## Finding a given volume per atom among crystals of space group Pmn2_1

Task: find which of 11 crystals of space group Pmn2_1 has a volume per atom of 25.9 Å³, within 0.5 Å³. Volume per atom calculated one candidate at a time with PBE+D3(BJ) in VASP. Mean atomic mass is available for every candidate:

| candidate | mean atomic mass (u) |
|---|---|
| Nb2TeS3 | 68.27 |
| CuSbBr2F2 | 63.85 |
| TaBiTe4 | 150.05 |
| NaSbTeSe | 87.83 |
| CuSbCl2F2 | 49.03 |
| As2SeSI2 | 85.78 |
| NbAsO4 | 38.64 |
| BiSbSe2I2 | 123.75 |
| Mo2SeS3 | 61.18 |
| GaInP2 | 61.62 |
| TaIrTe4 | 147.26 |

Guide for the search: in earlier results for crystals of space group Pmn2_1, volume per atom mostly rises with mean atomic mass, a higher mean atomic mass going with a larger volume per atom. Start with BiSbSe2I2: 31.3 Å³. Above target. The next candidate, NaSbTeSe, has a lower mean atomic mass of 87.83 u and returns 28.0 Å³. Estimate by straight line: mean atomic mass ≈ 64.97 u. Next CuSbBr2F2 (63.85 u): 20.0 Å³. Linear estimate: mean atomic mass about 81.54 u. Closest remaining candidate As2SeSI2 (85.78 u): 27.2 Å³. Above target, so lower mean atomic mass next: Nb2TeS3, mean atomic mass 68.27 u, gives 20.5 Å³. Result of the search: none. The target was 25.9 Å³, and the results together with the guiding rule narrowed the mean atomic mass of the wanted crystal to the range 68.27 u to 85.78 u. The untried candidates all lie outside it. Of the five runs made, the one for As2SeSI2 came nearest, with 27.2 Å³.